Finding the biaxial strain in the (001) plane that sets the strain normal to the plane of HfTiO4 (C2/m)

For HfTiO4 (C2/m), the biaxial strain in the (001) plane is changed until the strain normal to the plane is -2.01 %, within 0.20 %. All runs are done with PBEsol in VASP 6.6.1. Only the values -2.4, -1.2, +1.2 and +2.4 % can be sampled in the calculations.

A first run at -2.4 % yields 2.63 %. The last value was too high. It is known that a crystal that is stretched in a plane usually gets thinner across it. This points to -1.2 % as the next setting. The run gave 1.24 %. The last two runs, joined by a straight line, point to about +1.6 %. At +1.2 %, the nearest available setting, the result is -1.10 %. A straight line through the last two runs reaches the target at about +2.1 %. The nearest available setting is +2.4 %, which gives -2.11 %. The result is within the tolerance, so the search stops. In total we made four runs.